You wanted to know at which share of Hf replaced by Zr HfSnSe4 (single layer) has a mean nearest-neighbour distance of 2.7269 Å, to within 0.0020 Å. I ran PBE in CP2K 2026.2 at several settings to find out. Only 0, 25, 50, 75 and 100 % are available as settings for these runs.

Starting at 50 %, the calculation gave 2.7158 Å. It came out too low. To find out which way to go, I ran 100 % as well and got 2.7308 Å. The target lies between the results at 50 % and 100 %, so I tried 75 %, which lies between them. It gave 2.7217 Å. Neither of the adjacent settings 75 % and 100 % gets within the tolerance, although 2.7269 Å lies between what they give. The best of them is 100 %, with 2.7308 Å. By linear interpolation the target would be reached at about 89 %, which is not one of the available settings.